# Finding the pressure at which Cs2SiF6 (Fm-3m) reaches a target mean nearest-neighbour distance

Target: a mean nearest-neighbour distance of 1.998 Å ± 0.003 Å for Cs2SiF6 (Fm-3m). Runs with r2SCAN in VASP vary the pressure until the target is met. Runs are possible only at 0, 2.5, 5 and 10 GPa.

A run at 0 GPa opens the search with 2.031 Å. With the value too high, the search turns to 5 GPa, because pressure usually brings the atoms closer together. The run gives 1.988 Å. The runs at 0 GPa and 5 GPa enclose the target. Between them lies 2.5 GPa, which gives 2.005 Å. The search ends without a match. The target of 1.998 Å lies between the results for 2.5 GPa and 5 GPa, two neighbouring settings, yet both miss by more than the tolerance. 2.5 GPa comes closest and gives 2.005 Å. Linear interpolation puts the target at about 3.5 GPa.